The goal was to identify which of 15 films that contain iron has a maximum atomic spin moment of 1.9 μB to within 0.1 μB. For this purpose, the maximum atomic spin moment was calculated with LDA in VASP 6.6.1, one candidate after another. The geometries underlying these results were relaxed with PBEsol in a preceding step.

For each candidate, the density of states near the Fermi level obtained in earlier calculations is given in the table below.

<table>
<tr><th>candidate</th><th>crystal structure</th><th>film</th><th>DOS within 0.2 eV of the Fermi level (states/eV per atom)</th></tr>
<tr><td>FePdSi4(11-20)</td><td>R-3m</td><td>3.8 Å</td><td>0.571</td></tr>
<tr><td>FeRh(110)</td><td>CsCl type</td><td>4.2 Å</td><td>1.110</td></tr>
<tr><td>FeSn(10-11)</td><td>–</td><td>8 Å, Sn at the surface</td><td>1.106</td></tr>
<tr><td>FeNi3(100)</td><td>I4/mmm</td><td>7.0 Å</td><td>1.207</td></tr>
<tr><td>FeCoRu(010)</td><td>–</td><td>8 Å, Ru at the surface</td><td>1.470</td></tr>
<tr><td>AlFe4Si2(001)</td><td>–</td><td>10 Å, Si at the surface</td><td>0.627</td></tr>
<tr><td>Fe4Co(001)</td><td>I4/mmm</td><td>7.0 Å</td><td>1.271</td></tr>
<tr><td>VFe(110)</td><td>CsCl type</td><td>6.0 Å</td><td>1.058</td></tr>
<tr><td>Mn2FeNi(110)</td><td>P4mm</td><td>3.5 Å</td><td>1.382</td></tr>
<tr><td>Fe2Ni(110)</td><td>Cmme</td><td>5.8 Å</td><td>1.367</td></tr>
<tr><td>Fe2NiPt(110)</td><td>Pmmm</td><td>4.2 Å</td><td>1.268</td></tr>
<tr><td>FeB4(010)</td><td>Pnnm</td><td>13.2 Å</td><td>0.240</td></tr>
<tr><td>Fe2Pd7(311)</td><td>–</td><td>10 Å, Fe at the surface</td><td>1.214</td></tr>
<tr><td>MnFeNi2(100)</td><td>I-4m2</td><td>3.5 Å</td><td>1.378</td></tr>
<tr><td>GaFe3(110)</td><td>Fm-3m</td><td>8.0 Å</td><td>0.983</td></tr>
</table>

Earlier results for films that contain iron show that those with a higher density of states near the Fermi level mostly also have a larger maximum atomic spin moment, and this trend guided the choice among the candidates. The search started with GaFe3(110), whose maximum atomic spin moment comes out as 2.4 μB. This is above the target, so we turned to a crystal with a lower density of states near the Fermi level, namely FePdSi4(11-20) (0.571 states/eV per atom), which gives 0.5 μB. This is below the target, so we turned to a crystal with a higher density of states near the Fermi level, namely AlFe4Si2(001) (0.627 states/eV per atom), which gives 1.9 μB. This candidate is accordingly the crystal in question, which brought the search to an end.